We want the strain along [010] under uniaxial stress at which the volume per atom of Ni2PdRuSi4 (Pm) reaches 12.99 Å³, within 0.01 Å³. PBEsol calculations in VASP answer this. The runs exist for 0, +0.75, +1.5 and +2.25 %, and for no other settings.

We start at 0 %. The result is 12.90 Å³.

Our current result is too low. Because stretching a crystal usually gives it more volume, we choose +1.5 % next. That run gives 12.96 Å³.

Fit a straight line to the last two points. It predicts the target at about +2.25 %. At +2.25 %, the nearest setting, we obtain 12.99 Å³.

This lies within the tolerance of the target, so the search ends.